## Dependence of the band gap of Cd2GeSnO6 (R3) on biaxial strain in the (0001) plane

We searched for the biaxial strain in the (0001) plane at which the band gap of Cd2GeSnO6 (R3) equals 0.665 eV to within 0.008 eV. All runs used PBE as implemented in ABINIT 10.8.3. Calculations are available only at -1, -0.5, 0, +0.5 and +1 %.

The starting point was 0 %, which gave 0.591 eV. Since one run alone gives no direction and the value was too low, a second run followed at -1 %. It yielded 0.665 eV. This meets the tolerance. In total, the search required two runs.